Which of 15 crystals that contain hafnium has an effective electron mass of 0.827 mₑ, within 0.030 mₑ? We calculate the effective electron mass with PBE in the unnamed plane-wave code, one candidate at a time. We already know the band gap of every candidate from earlier calculations. Here they are.

```
candidate    structure  band gap (eV)
ZrHfGe2O8         C222            2.8
Zr3HfS8          P-4m2            0.9
La4Zr3HfO14       R-3m            4.0
Ba2Hf2S3O3        Fmmm            0.9
Ca2ZrHfO6       P4/mmm            3.4
BaHf2PbO6       P4/mmm            3.4
Hf3Si3N8          Imm2            1.3
HfSiO4            Cmmm            1.8
HfWO5           Pmn2_1            1.1
CsLaZrHfO6        Amm2            3.1
HfTiZn2O6         C2/m            2.3
ZrHfGe2O8         Pmmm            1.0
Hf2N2O            Imm2            2.8
Hf3GeSn2N8          Pm            1.1
Zr2HfO6          P-3m1            3.4
```

In crystals that contain hafnium, band gap and effective electron mass mostly rise together: a larger band gap goes with a larger effective electron mass. Earlier results show this, and we use it here.

For Zr3HfS8, the first candidate, the effective electron mass is 0.196 mₑ. This is too low. So the next crystal should have a larger band gap. We take CsLaZrHfO6, with band gap 3.1 eV. It gives 0.821 mₑ. This crystal meets the target of 0.827 mₑ. The search ends after two runs.